Which of 11 crystals of space group Amm2 has a maximum zone-centre phonon frequency without LO shift of 1357.8 cm⁻¹, within 20.0 cm⁻¹? We calculate the maximum zone-centre phonon frequency without LO shift for one candidate at a time, with SevenNet-l3i5 in SevenNet 0.13.0. For each candidate we already know the mean atomic mass:

```
candidate    mean atomic mass (u)
CoNi2B3                     34.79
Cu4Au3PdSn4                118.86
CsB3C5                      25.04
V7WCN5                      44.46
HfTi4Nb5Si6                 62.69
ZrHf3N2                    109.12
Al4As3P                     45.46
Nb7WCN5                     65.44
Ba3ZrRuSnO9                 57.80
Ta7WCN5                    109.47
Ti3CoPd2Ge3                 70.36
```

Earlier results hold a useful hint for crystals of space group Amm2. Those with a higher mean atomic mass tend to have a lower maximum zone-centre phonon frequency without LO shift. So the mean atomic mass guides the search.

First we calculate Cu4Au3PdSn4. Its maximum zone-centre phonon frequency without LO shift is 187.7 cm⁻¹. The result is too low. A crystal with a lower mean atomic mass should help. We choose CsB3C5, at 25.04 u, and get 1349.2 cm⁻¹. With this crystal the search is complete.